We run GPAW with PBE+D3(BJ) at several values of the strain along [010] under uniaxial stress until the uniaxial stress of W3MoSe4S4 (Pm) lies within 0.30 GPa of 2.41 GPa. The setup permits runs at -1.5, -0.75, +0.75 and +1.5 %. No intermediate or further settings enter the calculation.

We begin with a run at +1.5 %. It gives 2.94 GPa. So far the value is too high. We know that more stretching needs more tensile stress. The next run therefore uses +0.75 % and returns 1.50 GPa. The target of 2.41 GPa lies between the results for the neighbouring settings +0.75 % and +1.5 %, but neither result falls within the tolerance. The closest is +1.5 % with 2.94 GPa. A straight line between the two results reaches the target at about +1.22 %.